## Screening of crystals that contain nitrogen for a target value of volume per atom

The aim is to identify which of 12 crystals that contain nitrogen has a volume per atom of 11.11 Å³, within 0.20 Å³. The volume per atom is calculated for one candidate at a time with PBEsol in VASP.

The table below lists the candidates together with their mean atomic mass, which is available beforehand.

```
candidate    structure  mean atomic mass (u)
ScAlN2          Pmc2_1                  25.0
CaIrN2            R-3m                  65.1
GaAlN2          Pmn2_1                  31.2
BiN          CsCl type                 111.5
RuN        zinc blende                  57.5
HfN        zinc blende                  96.2
Ga3AlN4          P-43m                  36.5
GaIn3N4             Pm                  58.8
Ti8N5O3           R-3m                  31.3
YAl3N4          Cmc2_1                  28.2
Tl2BiN3          P-6m2                 110.0
GaAlN2           P-4m2                  31.2
```

Among crystals that contain nitrogen, a higher mean atomic mass has mostly been found together with a larger volume per atom in earlier results, and the search is guided accordingly.

1. The search begins with Ti8N5O3, giving 9.45 Å³.
2. As the last result is too low, RuN, with a higher mean atomic mass (57.5 u), was calculated next and gave 11.39 Å³.
3. Since the value was above the target, Ga3AlN4 was tried next, with a lower mean atomic mass of 36.5 u. The result was 11.13 Å³.

This crystal reproduces 11.11 Å³ within the tolerance and is therefore the one that was looked for.